Target: a band gap of 4.0 eV, with a tolerance of 0.2 eV, from a pool of 8 crystals that contain germanium. We calculate candidates one by one with PBEsol in SIESTA. Structure relaxation was done first, with r2SCAN, and the values here build on those structures. We already have the mean atomic mass of each candidate, shown below.

```
candidate      structure  mean atomic mass (u)
SiGeO4              P321                  27.5
Mg4SiGeO8           P3m1                  23.3
Sc2SiGeO7             Cm                  27.5
CaSiGe               R3m                  46.9
Mg2Ge       antifluorite                  40.4
NbPdGe            P4/nmm                  90.7
ZrGeO4            P2_1/c                  38.0
W2Mo2Si7Ge          P4mm                  69.1
```

Among crystals that contain germanium, a higher mean atomic mass has mostly gone with a smaller band gap in earlier results. That guides which candidate we try.

1. The first candidate is ZrGeO4, and its band gap comes out as 2.4 eV.
2. Below the target, so a lower mean atomic mass is next: Mg4SiGeO8 with 23.3 u. Result: 4.0 eV.

The search stops with this crystal, since it is the one we were looking for.